## Screening crystals that contain nickel for a target density of states near the Fermi level

The question is which of 11 crystals that contain nickel has a density of states near the Fermi level of 1.00 states/eV per atom, within 0.04 states/eV per atom. The density of states near the Fermi level is calculated with PBE+D2 in Quantum ESPRESSO, one candidate at a time. The crystal structures were relaxed beforehand with PBEsol, not with the method used for these values.

For each candidate the mean atomic mass is already available:

| candidate | structure | mean atomic mass (u) |
|---|---|---|
| Ni2CuRu | R3m | 71 |
| GaNi3 | Cu3Au type | 61 |
| Ni3P | Cu3Au type | 52 |
| CrNi4 | I4/m | 57 |
| Al4Ni | I4/m | 33 |
| VNi3 | I4/mmm | 57 |
| MnNi3 | Cu3Au type | 58 |
| ScNiO3 | P4mm | 30 |
| NiSi | Pnma | 43 |
| CoNi2Ru | R-3m | 69 |
| FeCoNiPd | Pmmm | 70 |

A rule of thumb from earlier work on crystals that contain nickel: where the mean atomic mass is higher, the density of states near the Fermi level is mostly higher. This guides the choice here.

The first candidate is Ni2CuRu, and its density of states near the Fermi level comes out at 1.28 states/eV per atom.

Too high. A lower mean atomic mass should help, so MnNi3 is next, with a mean atomic mass of 58 u, and it gives 0.99 states/eV per atom.

So this crystal is the one, found after two runs.